Using PBEsol in CP2K, I looked for the shear strain between [001] and [110] at which the minimum direct gap of Ti2Pt2SiGe (P-4m2) equals 0.638 eV to within 0.010 eV. Only the following settings could be computed: 0, +2.25, +4.5 and +6.75 %.

At 0 %, the result is 0.931 eV. At the edge of the available range, the first setting gives a value above the target. The search is thus restricted to one side. Setting +2.25 % is tried next and yields 0.843 eV. The linear estimate from the last two runs is about +7.5 %. The nearest setting I can use is +6.75 %, which gives 0.645 eV. This falls within the tolerance, and I stopped there.